Search among films with (11-20) faces that contain phosphorus for a target ionisation energy

The question is which of 10 films with (11-20) faces that contain phosphorus has an ionisation energy equal to 5.3 eV to within 0.1 eV. Candidates are calculated one after another with r2SCAN, using GPAW 26.7.0. Table: mean nearest-neighbour distance of each candidate, taken from earlier calculations.

| candidate | crystal structure | film | mean nearest-neighbour distance (Å) |
|---|---|---|---|
| AlTlAsP(11-20) | P3m1 | 10.3 Å | 2.451 |
| B3AsP2(11-20) | P3m1 | 6.5 Å | 1.935 |
| InP(11-20) | wurtzite | 6.2 Å | 2.525 |
| Ga2AsP(11-20) | R3m | 4.0 Å | 2.332 |
| Al2PN(11-20) | P3m1 | 3.5 Å | 1.906 |
| AlGeP(11-20) | P3m1 | 7.8 Å | 2.355 |
| AlP(11-20) | wurtzite | 9.7 Å | 2.335 |
| Cd2PCl(11-20) | P3m1 | 6.4 Å | 2.491 |
| In2AsP(11-20) | R3m | 6.3 Å | 2.560 |
| Al2SbP(11-20) | R3m | 4.1 Å | 2.377 |

Selection rule, valid for films with (11-20) faces that contain phosphorus: a larger mean nearest-neighbour distance mostly indicates a lower ionisation energy, according to earlier results.

Starting with B3AsP2(11-20), the calculation yields an ionisation energy of 5.8 eV.

The value is too high. Ga2AsP(11-20), with its larger mean nearest-neighbour distance of 2.332 Å, is calculated next and yields 5.7 eV.

Since the value exceeds the target, the search moves to a larger mean nearest-neighbour distance. In2AsP(11-20), at 2.560 Å, gives 5.3 eV.

The value lies within the tolerance around the target of 5.3 eV, so this crystal is the one sought.